# Controlling the density of Nb3Au2 (I4/mmm) by strain along [001] under uniaxial stress

The question is at which strain along [001] under uniaxial stress the density of Nb3Au2 (I4/mmm) reaches 13.04 g/cm³, within 0.01 g/cm³. Calculations with PBEsol in GPAW answer it. Calculations are available only at -3, -1.5, 0, +1.5 and +3 %, so the answer must be chosen from these settings.

In the first run, at 0 %, the value obtained is 12.92 g/cm³. Because stretching a crystal usually lowers its density, a value that is too low calls for a move to -1.5 %. That setting gives 12.98 g/cm³. A straight line through the last two runs reaches the target near -3.0 %. The nearest available setting, -3 %, gives 13.04 g/cm³. This agrees with the target of 13.04 g/cm³ within the tolerance, so the search ends after three runs.